Finding a crystal with a chosen work function among films that contain silicon

Out of 13 films that contain silicon, I looked for one with a work function of 4.67 eV, within 0.03 eV. Each candidate was calculated in turn using PBE in GPAW. The mean nearest-neighbour distance of each candidate is already known from earlier calculations and is listed in the table below.

```
candidate         crystal structure                     film  mean nearest-neighbour distance (Å)
ScVSi4(110)                    F222                    6.3 Å                                 2.46
PdPtSi4(11-20)                 R-3m                    4.4 Å                                 2.48
ZrHf2TiSi4(100)                   –  11 Å, Ti at the surface                                 2.60
TiTaSi2(11-20)                 R-3m                    3.6 Å                                 2.45
Ti2AlPt2Si3(010)                  –   9 Å, Al at the surface                                 2.45
Ni2SiGe(010)                 P2_1/m                    6.8 Å                                 2.28
W2MoSi6(001)                   C2/m                    8.9 Å                                 2.53
NiPdSiGe(110)                  Pmm2                    9.4 Å                                 2.39
TiSiGe(001)                    C2/c                    6.5 Å                                 2.58
CoSi(001)                     P2_13                   13.3 Å                                 2.32
Zr3Pd2Si5(010)                    –  10 Å, Pd at the surface                                 2.52
NiSi(001)                         –   8 Å, Si at the surface                                 2.28
Si2GeC(11-20)                   R3m                    7.1 Å                                 2.01
```

Earlier results for films that contain silicon show that those with a larger mean nearest-neighbour distance mostly have a smaller work function, and this was used to guide the choice of candidates.

First, PdPtSi4(11-20) was calculated, and the result is 4.58 eV. Since the result is too low, I moved to Ti2AlPt2Si3(010), whose mean nearest-neighbour distance is smaller at 2.45 Å, and this gives 4.51 eV. Contrary to the rule of thumb, Ti2AlPt2Si3(010) is further from the target, so other factors besides the mean nearest-neighbour distance must play a part. The search continues. Since the result is too low, I moved to NiPdSiGe(110), whose mean nearest-neighbour distance is smaller at 2.39 Å, and this gives 4.66 eV. This lies close enough to the target of 4.67 eV, so the search ended with this crystal after three runs.